Calculations with PBEsol in VASP 6.6.1 are used to find the share of S replaced by Te for which Li2S (antifluorite) attains a maximum zone-centre vibration frequency of 442.33 cm⁻¹, to within 6.00 cm⁻¹. The settings considered here are restricted to 0, 25, 75 and 100 %.

An initial run is made at 25 % and results in 508.42 cm⁻¹. The result exceeds the target. A second run, at 100 %, is needed to establish the direction, and it gives 399.19 cm⁻¹. From a straight line through the two most recent results, the target is expected at about 70 %. The run is made at 75 %, the nearest available setting, and gives 438.39 cm⁻¹. The target is thus reached within the tolerance, and the search was completed after three runs.